At which pressure does the lattice parameter b of ZnCdF4 (Cmmm) reach 6.837 Å? A deviation of 0.010 Å is allowed. The runs use PBEsol in Quantum ESPRESSO 7.5. The settings at which a calculation may be performed are restricted to 0, 3, 6, 9 and 12 GPa.

The first run is at 0 GPa. It gives 7.005 Å. So far the result was too high. It is known that pressure usually shortens the lattice parameters. That pointed to 3 GPa as the next setting. The run gave 6.917 Å.

A straight line through the last two runs reaches the target at about 5.7 GPa. The nearest available setting is 6 GPa. It gives 6.842 Å. The target is met within the tolerance. That ends the search after three runs.